Question: which of 12 crystals that contain aluminium has a band gap of 4.572 eV, within 0.200 eV? The band gap is calculated with PBE in CP2K, one candidate at a time. Structures were relaxed with LDA before these calculations. For every candidate, the mean atomic mass is already known. It is listed below.

```
candidate   structure  mean atomic mass (u)
ScAl5N6            R3                 21.99
AlGaInN3         P2_1                 42.26
MnAl2Ni        P4/mmm                 41.90
Al8Co3           C2/m                 35.70
Al2NiCu          Cmmm                 44.05
TaAl2Ni         I-4m2                 73.40
AlN          wurtzite                 20.49
ScAlGaInO6         Cm                 35.25
VAlO3             R3c                 25.18
YScAlN3          Imm2                 33.81
Al4GaInN6        P3m1                 31.38
Al2AsP            R3m                 39.96
```

For crystals that contain aluminium, earlier results indicate that the band gap is mostly smaller where the mean atomic mass is higher. The search uses this to decide which candidate to try. Run 1 is MnAl2Ni. Its band gap comes out as 0.000 eV. The result is below the target. AlN has a lower mean atomic mass (20.49 u) and is tried next. It gives 4.610 eV. That matches 4.572 eV. Search done after two runs.